The search covers 13 crystals that contain sulfur and looks for a minimum direct gap of 0.584 eV ± 0.100 eV. Each candidate gets its own HSEsol calculation in VASP. These calculations use structures relaxed earlier with PBEsol.

For every candidate, the mean atomic mass is known in advance:

```
candidate          mean atomic mass (u)
CuAgGeS3 (Cm)                     56.70
Li2WSnS6 (R3)                     50.88
ZnS (P6_3mc)                      48.72
ZnS (R3m)                         48.72
BeCdSeS (P3m1)                    58.11
PbS (rock salt)                  119.63
NaInS2 (R-3m)                     50.48
Al6SeC3S2 (P31m)                  28.42
Mg6TeSeS4 (P3m1)                  40.05
Zn3CdSeS3 (P3m1)                  60.46
ZrHf2TiS8 (I-42m)                 62.71
Cd4SeS3 (P-43m)                   78.10
GeS2 (I-42d)                      45.58
```

The choice follows a trend seen in earlier results for crystals that contain sulfur. Those with a higher mean atomic mass mostly have a smaller minimum direct gap. The first calculation treats BeCdSeS and yields 2.868 eV. That is too high, so the next candidate has a higher mean atomic mass: PbS, at 119.63 u. It gives 0.646 eV. This crystal is the one the search looks for, and the search ends after two runs.